Calculations with LAK in VASP 6.6.1 determine the pressure at which the lattice parameter a of TiSnPb2O6 (P4mm) comes to 3.9767 Å, within 0.0040 Å. Runs can be performed at 0, 3, 6 and 12 GPa and at no other setting.

The first run, at 0 GPa, gives 4.0535 Å. So far the value is too high, and pressure usually shortens the lattice parameters. This points to 6 GPa, which gives 4.0121 Å. A straight line through the last two runs reaches the target at about 11.1 GPa. The nearest available setting, 12 GPa, gives 3.9761 Å. The result is within the tolerance, so the search stops here, after three runs.